Tuning the strain normal to the plane of PtPb (NiAs type) by biaxial strain in the (10-10) plane

Find the biaxial strain in the (10-10) plane at which PtPb (NiAs type) has a strain normal to the plane of 0.6 %, within 0.1 %. The runs use PBEsol in Quantum ESPRESSO. Only the settings -1, -0.5, +0.5 and +1 % can be used for runs.

We begin at -1 % and obtain 1.2 %. So far the result is too high, and a crystal that is stretched in a plane usually gets thinner across it. This points to +0.5 %, which gives -0.6 %. A linear estimate gives about -0.50 %. The nearest setting that can be run is -0.5 %. It gives 0.6 %. This lies within the tolerance, so the search ends after three runs.